At what share of In replaced by Ga is the lattice parameter c of ScIn3O6 (R3) equal to 13.71 Å, within 0.04 Å? We settle this with PBEsol calculations in SIESTA 5.4.2. Keep in mind that the runs are limited to 0, 33.3, 66.7 and 100 %.

Starting at 66.7 %, we obtain 13.80 Å. That is too high, and one run cannot tell us which way to go, so we try 33.3 % next. It gives 14.25 Å. The value moved away from the target, so the next run is at 100 %, in the opposite direction, giving 13.68 Å. With 13.68 Å at 100 %, we have reached the target of 13.71 Å after three runs.

The table below lists all the runs described above, in the order they were made.

```
share replaced (%),c (Å)
66.7,13.80
33.3,14.25
100,13.68
```